Our question concerns ZrSnTe4 (single layer): what biaxial strain in its plane brings its film height to 3.575 Å, give or take 0.004 Å? To find out, we run r2SCAN+D3(BJ) calculations in the unnamed code. The calculations in this exercise can only be run at the following settings: -0.8, 0, +0.8 and +1.6 %.

We begin with a run at 0 %, which gives 3.551 Å. This is too low, and from a single run we cannot tell which way to go, so we make a second run at -0.8 %. It gives 3.578 Å.

Since the value now falls within the tolerance, no further runs are needed, and the search finishes after two runs. Interpolated between the runs, the setting for exactly 3.575 Å comes out at around -0.711 %.